The question is which strain along [001] under uniaxial stress brings the uniaxial stress of PbTe (rock salt) to −2.70 GPa, within 0.40 GPa. Calculations with PBEsol in VASP answer it. Runs are possible only at -2.4, -1.2, +1.2 and +2.4 %.

Run one is at +2.4 %. It gives 2.60 GPa. The value so far is too high. It is known that more stretching needs more tensile stress. This points to +1.2 %. The run there gave 1.41 GPa. A straight line through the last two results points to roughly −2.9 %. The next run uses −2.4 %, the nearest setting. It yields −3.55 GPa. The target is bracketed by −2.4 % and +1.2 %. The setting −1.2 % sits between them and gives −1.64 GPa. Settings −2.4 % and −1.2 % are neighbours. Their results enclose −2.70 GPa. Neither is within the tolerance. The nearest result belongs to −2.4 %: −3.55 GPa. A linear estimate gives about −1.9 %.